The electronic permittivity of ScAl2InN4 (P3m1) as a function of pressure: locating the target

The question for ScAl2InN4 (P3m1) is at which pressure its electronic permittivity reaches 5.879, within 0.009. We are answering it with LDA calculations in VASP. All geometries come from an earlier relaxation with PBE. We can carry out the calculations at 0, 3, 6 and 9 GPa, and at no other settings.

At 0 GPa, the starting point, the result is 5.900. A value that is too high from the very end of the range narrows things down to one side. Our next run therefore used 6 GPa, and it returned 5.816.

The target lies between the results at 0 GPa and 6 GPa, so we went to 3 GPa, in between. It gives 5.854. We have run out of settings to try. 0 GPa and 3 GPa sit next to each other and their results straddle 5.879, but neither is close enough. The better of the two is 0 GPa, giving 5.900. A linear estimate places the target near 1.4 GPa.

All runs from this round are collected below, oldest first.

```
pressure (GPa)  electronic relative permittivity
0                                          5.900
6                                          5.816
3                                          5.854
```